To find out which strain along [001] under uniaxial stress brought the band gap of AlB2AsP2 (I-4m2) to 0.44 eV (within 0.01 eV), I did a series of calculations in CP2K with LDA. Runs were possible at 0, +0.5, +1 and +1.5 % and at no other settings.

My first run was at 0 %. It gave 0.51 eV. The result from the first run, made at an end setting, was too high. Because no setting existed past that end, the search could only continue in one direction, and +1 % gave 0.44 eV. The result was within the tolerance, which ended the search after two runs.